The task is to pick, from 11 films that contain arsenic, a crystal whose ionisation energy is 4.920 eV, give or take 0.030 eV. Each candidate is calculated in turn with PBE, using GPAW 26.7.0. Earlier calculations give us the mean nearest-neighbour distance of every candidate. These values are collected in the following table.

```
candidate          crystal structure    film  mean nearest-neighbour distance (Å)
GaAs(110)                zinc blende  10.2 Å                                2.482
In3SbAsP(010)                     Cm   4.4 Å                                2.593
AlGa4As5(100)                    I-4   9.1 Å                                2.521
In5AsP4(100)                    Imm2   4.2 Å                                2.523
InAs(110)                zinc blende   6.5 Å                                2.664
Al3SbAsP(11-20)                 P3m1   4.1 Å                                2.405
Al5AsP4(100)                     I-4  17.6 Å                                2.375
CdGeAs2(110)                   I-42d   8.6 Å                                2.495
AlGa2Sb2As(11-20)               P3m1   4.3 Å                                2.544
BaCd2As2(10-11)                P-3m1  10.6 Å                                2.834
CrCuAsBr(11-20)                  R3m   3.7 Å                                2.428
```

When we choose among the candidates, a pattern from earlier results helps. In films that contain arsenic, those with a larger mean nearest-neighbour distance mostly have a lower ionisation energy. Our first choice is AlGa2Sb2As(11-20), and the calculation gives 5.081 eV. To bring the value down, a crystal with a larger mean nearest-neighbour distance is needed. InAs(110), with a mean nearest-neighbour distance of 2.664 Å, gives 4.906 eV. This lies close enough to 4.920 eV, so the search ends with this crystal after two runs.